## Selecting among crystals that contain aluminium by their transverse speed of sound

The question here is which of 13 crystals that contain aluminium has a transverse speed of sound of 4.8 km/s to within 0.1 km/s. We calculate the transverse speed of sound candidate by candidate with SevenNet-0, using SevenNet. The table below gives the mean atomic mass of each candidate, which is known beforehand.

```
candidate    structure  mean atomic mass (u)
Al4GeO8           C2/m                 23.73
Al2In3As2P3         Cm                 64.12
Al5AsP2N2          R3m                 29.98
AlGaInN3            Cm                 42.26
Al5Co2Rh3         C2/m                 56.15
Al4BSbAs4         Imm2                 54.02
Al2SeS          Pmn2_1                 41.25
LiAlSiGeO6          C2                 23.06
AlInCo2Cu2        P3m1                 64.46
AlGaInAs3         P3m1                 72.72
Al2AsP            P3m1                 39.96
Al5Co3Ru2        P-6m2                 51.38
AlGaSbP             Pm                 62.36
```

In earlier results for crystals that contain aluminium, candidates with a higher mean atomic mass mostly had a lower transverse speed of sound, so we let the mean atomic mass steer the search.

We begin with AlGaInAs3, whose transverse speed of sound comes out at 2.2 km/s. This is too low, so we turn to a crystal with a lower mean atomic mass: Al4GeO8, whose mean atomic mass is 23.73 u. It gives 4.8 km/s. That result lies within the tolerance, which makes this crystal the one sought. The search took two runs in total.